At which biaxial strain in the (001) plane does the minimum direct gap of BaSrHfSnO6 (P4_2/mmc) reach 4.4 eV, within 0.1 eV? Calculations with PBEsol in VASP answer this. Calculations can be done for -4.5, -3, -1.5 and 0 % and for no other setting.

At −3 %, the first run yields 4.1 eV. This is too low. One run does not show which way to go. A second run at 0 % gives 3.4 eV. The last two runs, joined by a straight line, hit the target near −4.3 %. The closest available setting is −4.5 %, which gives 4.4 eV. The tolerance is met, so the search ends. It took three runs in total.